# Which biaxial strain in the (0001) plane brings GeTe (R3m) to the wanted density

To find the biaxial strain in the (0001) plane at which the density of GeTe (R3m) comes to 5.87 g/cm³ (within 0.01 g/cm³), I did a series of MACE-MPA-0 calculations with MACE. The setup allows runs at -1.6, -0.8, 0, +0.8 and +1.6 %, but not at any other setting.

Starting at +1.6 %, the calculation gave 5.74 g/cm³. With the current value too low, and given that stretching a crystal usually lowers its density, the sensible next step was +0.8 %. It produced 5.78 g/cm³. Going by a straight line through the last two points, about −1.00 % should hit the target. The nearest setting, −0.8 %, gave 5.85 g/cm³. A straight line through the last two runs reaches the target at about −1.26 %. The nearest setting available is −1.6 %, which gave 5.87 g/cm³. This lands close enough to the target of 5.87 g/cm³, and the search ended after four runs.